Which of 13 films that contain sulfur has an ionisation energy of 5.37 eV, within 0.05 eV? We answer this by calculating candidates one by one with LDA in VASP. The crystal structures had been relaxed beforehand with PBE. For each candidate the band gap is already known from earlier calculations. These values are collected below.

| candidate | crystal structure | film | band gap (eV) |
|---|---|---|---|
| Sn2SeS(100) | Pmn2_1 | 6.2 Å | 0.81 |
| Al2SeS(100) | Pmn2_1 | 7.5 Å | 1.45 |
| ScInS3(010) | Cm | 7.6 Å | 1.37 |
| AgGaS2(110) | – | 8 Å, S at the surface | 1.53 |
| GeSnS2(010) | Cm | 7.9 Å | 0.97 |
| Ge4SnTe4S(010) | Cm | 4.2 Å | 0.81 |
| ZrSO(100) | P4/nmm | 19.9 Å | 1.00 |
| Y4CdAs4S(11-20) | R3m | 9.0 Å | 1.07 |
| PbSnS2(110) | Pmc2_1 | 14.8 Å | 1.14 |
| Al2CS(11-20) | P3m1 | 6.9 Å | 1.45 |
| ZnCd2SeS2(11-20) | P3m1 | 8.3 Å | 1.53 |
| In2CS(11-20) | R3m | 11.5 Å | 0.26 |
| Pb3SeS2(11-20) | P-3m1 | 8.6 Å | 1.21 |

In earlier results for films that contain sulfur, the band gap and the ionisation energy mostly rise together, those with a larger band gap having a higher ionisation energy. We follow this trend in choosing.

The first candidate is Al2SeS(100), and its ionisation energy comes out as 6.10 eV. The value lies above the target, so the next candidate should have a smaller band gap. We choose ZrSO(100) (1.00 eV) and obtain 6.10 eV. This is too high, so we turn to a crystal with a smaller band gap: Sn2SeS(100), with 0.81 eV. It gives 5.38 eV. This is the crystal that was sought, so the search ends here.